Which of 11 crystals that contain titanium has a density of states at the Fermi level of 0.414 states/eV per atom, within 0.020 states/eV per atom? The density of states at the Fermi level is calculated with PBE in VASP, one candidate at a time. Structural relaxation used a different method, PBEsol. The table gives the known mean atomic mass for every candidate.

```
candidate           mean atomic mass (u)
Ca2TiMnO6 (P4/mmm)                  27.9
Ti4In2SiO (P-3m1)                   58.1
TiCu (P4/nmm)                       55.7
Ca2TiCrO6 (P4/mmm)                  27.6
TiWSi4 (F222)                       57.3
Ti2N (I4_1/amd)                     36.6
TiAg (P4/nmm)                       77.9
TiV3O6 (R3)                         29.7
Ti4In2NO (P-3m1)                    56.4
Ti2FeSe2S2 (C2/m)                   53.4
TiTa (Cmmm)                        114.4
```

Earlier results show a pattern for crystals that contain titanium. Those with a higher mean atomic mass mostly also have a higher density of states at the Fermi level, which guides the next pick. First: Ti4In2NO, with a density of states at the Fermi level of 0.718 states/eV per atom. That is too high, so a crystal with a lower mean atomic mass is next: Ti2N, at 36.6 u. It gives 0.414 states/eV per atom. This is the crystal that was sought, and the search ends.